The question is at which strain along [110] under uniaxial stress the transverse strain of CsKTeCl6 (F-43m) reaches 0.36 %, within 0.05 %. Calculations with PET-MAD-S 1.6 in UPET answer it. Runs are available only at -2, -1, +1 and +2 %.

Run one is at +2 % and gives -0.51 %.
So far the result is too low. Because a crystal that is stretched in one direction usually shrinks across it, the search moved to -1 %. That run gave 0.26 %.
The last change helped, but not enough. The next setting is -2 %. There the value is 0.53 %.
The settings -2 % and -1 % are neighbours. The target of 0.36 % lies between their results. Neither result is within the tolerance. The closer one is -1 %, with 0.26 %. A straight line between the two results reaches the target at about -1.4 %.